Goal: the biaxial strain in the (0001) plane that brings the volume per atom of SiSnC2 (P6_3mc) to 12.79 Å³, within 0.03 Å³. Each run is a calculation with PBE in GPAW. For reference, the settings that can be run are -2.4, -1.6, -0.8 and 0 %. Values in between cannot be computed directly.

First run: at 0 %, the value is 13.35 Å³. The value so far is too high. Since stretching a crystal usually gives it more volume, the next run moves to -0.8 %, which gives 13.17 Å³.

Linearly, the last two runs point to about -2.49 %. The run at -2.4 %, as close as the settings allow, gives 12.80 Å³. This meets the target of 12.79 Å³ within the tolerance, which ends the search.